The question is which thickness of a film with (110) faces brings the minimum direct gap of CdS (zinc blende) to 1.65 eV, within 0.01 eV. It is answered by PBE+D3(BJ) calculations carried out with GPAW. Structural relaxation had been carried out beforehand with PBE. Runs are available at 6.3, 8.4, 10.5 and 12.6 Å and at no intermediate or further settings.

Starting at 12.6 Å, the calculated value is 1.46 eV. The first run used a setting at one end of the available range, and the result was too low. Only settings on one side are therefore left, and 10.5 Å was run next. It gave 1.53 eV. Continuing in the same direction to 8.4 Å gives 1.64 eV, as the previous step was too short. The result is within the tolerance, which ends the search. In total, three runs were needed.

For reference, the runs described above are collected in the table below in the order in which they were made.

\begin{tabular}{lr}
\hline
thickness (Å) & minimum direct gap (eV) \\
\hline
12.6 & 1.46 \\
10.5 & 1.53 \\
8.4 & 1.64 \\
\hline
\end{tabular}